Selecting from films with (110) faces by ionisation energy

The candidates are 12 films with (110) faces. The goal is an ionisation energy of 5.73 eV, within 0.09 eV. Each candidate is calculated separately with PBEsol in VASP 6.6.1.

Earlier calculations give the band gap for every candidate. They are listed below.

\begin{tabular}{lrrr}
\hline
candidate & crystal structure & film & band gap (eV) \\
\hline
InAs(110) & zinc blende & 17.2 Å & 0.39 \\
AlSb(110) & zinc blende & 13.1 Å & 0.57 \\
BaO(110) & rock salt & 7.8 Å & 1.73 \\
LaVO4(110) & I4\_1/amd & 7.9 Å & 2.91 \\
PbTe(110) & rock salt & 18.2 Å & 0.64 \\
CdSe(110) & zinc blende & 4.3 Å & 1.89 \\
BN(110) & – & 8 Å, B at the surface & 2.35 \\
Si2N2O(110) & – & 9 Å, N at the surface & 3.62 \\
TiSnSe4(110) & Imma & 5.2 Å & 0.43 \\
Li3Cu2I5(110) & – & 10 Å, Cu at the surface & 1.53 \\
Zr3Sn2O10(110) & – & 7 Å, Sn at the surface & 2.64 \\
InAgSe2(110) & I-42d & 12.9 Å & 0.76 \\
\hline
\end{tabular}

In earlier results for films with (110) faces, the band gap and the ionisation energy mostly rise together. Candidates with a larger band gap are therefore expected to have a higher ionisation energy. This guides the choice.

1. The first calculation is for Si2N2O(110). The ionisation energy is 6.74 eV.
2. Since the value is too high, the next crystal needs a smaller band gap. LaVO4(110) has a band gap of 2.91 eV. Its calculated value is 7.17 eV.
3. The rule of thumb fails for LaVO4(110), whose result moved away from the target. This shows that the band gap does not explain everything. The search proceeds. Since the value is too high, the next crystal needs a smaller band gap. Li3Cu2I5(110) has a band gap of 1.53 eV. Its calculated value is 5.73 eV.

Li3Cu2I5(110) gives 5.73 eV. This meets the target of 5.73 eV. The search took three runs.